This memo describes a search for the thickness of a hydrogen-capped film with (10-10) faces at which SiGe (wurtzite) has a band gap of 0.63 eV, within 0.02 eV. Each run is a calculation with PBE in VASP. Before these calculations, the structures were relaxed with PBEsol. Calculations can be run only at the following settings: 6.8, 10.2, 13.6 and 16.9 Å.

The search begins at 6.8 Å. The result is 1.05 eV. The starting setting sat at the edge of what is available, and the value it produced is too high. That leaves only settings on one side. Running 10.2 Å next gives 0.83 eV. The result moved toward the target but did not reach it. Continuing in the same direction, the run at 13.6 Å gives 0.71 eV. That step was in the right direction but too short. We go further, to 16.9 Å, which gives 0.64 eV. This meets the tolerance, and no further runs are needed.